We wish to determine the pressure for which ScAlGa2O6 (Cm) has a minimum direct gap of 4.986 eV, allowing a tolerance of 0.060 eV. Each trial is a calculation with HSE06, carried out in VASP 6.6.1. Before these calculations, the structures were relaxed with a different method, PBE. The search is restricted to the settings at which runs can be performed, namely 0, 2.5, 5 and 10 GPa.

Starting at 0 GPa, we obtain 4.478 eV.

The first run was placed at one end of the range of settings, and its result came out too low. Only settings on one side are left to try, so the search moves to 5 GPa, which gives 4.806 eV.

Drawing a straight line through the two most recent points, we expect the target at roughly 7.7 GPa. The closest setting we can use is 10 GPa. It gives 5.086 eV.

We conclude that the target of 4.986 eV cannot be met with the available settings. It falls between the results for 5 GPa and 10 GPa, neighbours in the list, and both miss the tolerance. The closest result, 5.086 eV, belongs to 10 GPa. A linear fit between the two points reaches the target at about 8.2 GPa.